# Biaxial strain in the (001) plane as a means of setting the band gap of In2PO5 (P-1)

At which biaxial strain in the (001) plane does the band gap of In2PO5 (P-1) reach 2.486 eV, within 0.010 eV? Calculations with PBE in SIESTA are used to answer this. Relaxation of the crystal structures had been carried out with PBEsol before the present calculations. Calculations are available at -1.5, -1, -0.5 and 0 % and at no other settings.

At 0 %, the starting point, the result is 2.259 eV. Too low a value from the first run, made at the end of the available range, leaves only one direction open. The next run therefore uses -1 % and gives 2.413 eV.

A linear estimate from the last two results puts the target near -1.47 %. The closest setting that can be used is -1.5 %, where the result is 2.487 eV. Here the result agrees with the target of 2.486 eV to within the tolerance, and the search closes after three runs.